Selecting from crystals of space group P3m1 that contain nitrogen by minimum direct gap

Which of 11 crystals of space group P3m1 that contain nitrogen has a minimum direct gap of 0.962 eV, within 0.090 eV? The minimum direct gap is calculated with revTPSS in VASP 6.6.1, one candidate at a time. Relaxation of the structures was done earlier, using PBEsol. The mean atomic mass of every candidate is known beforehand:

| candidate | mean atomic mass (u) |
|---|---|
| MgSiN2 | 20.10 |
| AlB2PN2 | 17.93 |
| MgGeN2 | 31.24 |
| Sc3GaIn2N6 | 43.19 |
| GaAlN2 | 31.18 |
| YGa3In2N6 | 50.98 |
| InBN2 | 38.41 |
| Sc3AlIn2N6 | 39.63 |
| ScBN2 | 20.95 |
| AlBN2 | 16.45 |
| YAlN2 | 35.98 |

Among crystals of space group P3m1 that contain nitrogen, a higher mean atomic mass mostly goes with a smaller minimum direct gap, according to earlier results. The search uses this as a guide. The first candidate is GaAlN2. Its minimum direct gap comes out as 2.639 eV. Since the value is too high, Sc3GaIn2N6 is chosen next for its higher mean atomic mass, 43.19 u. It gives 1.188 eV. The result is above the target. A crystal with a higher mean atomic mass is next, YGa3In2N6 at 50.98 u, and it gives 0.475 eV. The search ends without a match. Based on the results so far and the rule that guided the search, the wanted crystal should have a mean atomic mass between 43.19 u and 50.98 u. None of the untried candidates falls in that range. The closest result was that of Sc3GaIn2N6, at 1.188 eV.